Goal: among 14 crystals of space group P3m1 that contain nitrogen, find one with a minimum optical phonon frequency of 148.05 cm⁻¹, within 4.00 cm⁻¹. Minimum optical phonon frequency is calculated one candidate at a time with r2SCAN in VASP. Volume per atom of the candidates, from earlier calculations:

| candidate | volume per atom (Å³) |
|---|---|
| InFeAsN | 16.068 |
| GaBN2 | 8.634 |
| YScAlN3 | 11.422 |
| GaIn3N4 | 14.587 |
| YScInN3 | 12.909 |
| YScIn2N4 | 15.826 |
| InBN2 | 10.559 |
| Ga2PN | 15.631 |
| InSbAsN | 22.613 |
| ScGaIn2N4 | 14.309 |
| AlInSbN | 21.629 |
| GaB2PN2 | 9.768 |
| InB2PN2 | 11.118 |
| CdSiSbN | 21.223 |

The choice follows a trend seen before in crystals of space group P3m1 that contain nitrogen. A larger volume per atom there mostly means a lower minimum optical phonon frequency.

1. Starting with InSbAsN, the minimum optical phonon frequency comes out as 70.39 cm⁻¹.
2. This lies below the target. A crystal with a smaller volume per atom is tried next: InFeAsN, at 16.068 Å³. The result is 27.38 cm⁻¹.
3. InFeAsN goes the wrong way. Volume per atom alone does not decide the outcome. Result too low. Next candidate GaBN2, volume per atom 8.634 Å³, smaller than before. Result 270.41 cm⁻¹.
4. Linear estimate: volume per atom near 12.377 Å³. YScInN3, at 12.909 Å³, is nearest among those left and gives 106.23 cm⁻¹.
5. The last two points, joined by a straight line, reach the target at volume per atom ≈ 11.820 Å³. Next YScAlN3 (11.422 Å³): 147.17 cm⁻¹.

The result is close enough to 148.05 cm⁻¹, so this crystal is the one. Search finished.